### A crystal with the wanted minimum direct gap among crystals that contain zinc

The task here is to pick out, from 9 crystals that contain zinc, one with a minimum direct gap of 0.9 eV to within 0.1 eV. The minimum direct gap is calculated one crystal after another, using LDA in Quantum ESPRESSO. All structures come from an earlier relaxation with r2SCAN.

The candidates, with their mean atomic mass, which is known already:

\begin{tabular}{lr}
\hline
candidate & mean atomic mass (u) \\
\hline
Zn2TeS (P3m1) & 73 \\
ZnCdTe2 (P3m1) & 108 \\
ZnGeO3 (R-3) & 37 \\
MgZn2O3 (Imm2) & 34 \\
ZnWN2 (P6\_3/mmc) & 69 \\
ZnCd3Te2Se2 (Amm2) & 102 \\
CdZnS2 (P3m1) & 60 \\
Zn2Pb2Se3S (Pm) & 102 \\
ZnS (wurtzite) & 49 \\
\hline
\end{tabular}

Earlier results for crystals that contain zinc show that those with a higher mean atomic mass mostly have a smaller minimum direct gap. That guides which candidate to try. Candidate 1 is MgZn2O3, with a minimum direct gap of 1.5 eV. Too high. Going to a higher mean atomic mass, I picked ZnS (49 u), which gives 2.0 eV. Against the rule of thumb, ZnS moved away from the target. Mean atomic mass is a guide, not the whole story. Since the value exceeds the target, the next candidate was chosen with a higher mean atomic mass. This is Zn2TeS, at 73 u, and the result was 0.2 eV. A straight line through the last two results puts the target at a mean atomic mass of about 64 u. Among the remaining candidates, CdZnS2 comes nearest, at 60 u. It gives 1.0 eV. That matches the target of 0.9 eV, and the search is done after four runs.